At which biaxial strain in the (0001) plane does the density of SiC (P6_3mc) come to 3.16 g/cm³, within 0.01 g/cm³? We determine this with PBEsol in VASP. The available settings are -1, -0.5, 0, +0.5 and +1 %, and no others.

Our first run uses -0.5 % and returns 3.25 g/cm³.

The current result is too high. It is known that stretching a crystal usually lowers its density. The search accordingly steps to +0.5 %, where the value becomes 3.19 g/cm³.

Drawing a straight line through the last two results, we expect the target at about +1.00 %. The nearest setting, +1 %, yields 3.16 g/cm³.

The value falls within the tolerance, and the search concludes here.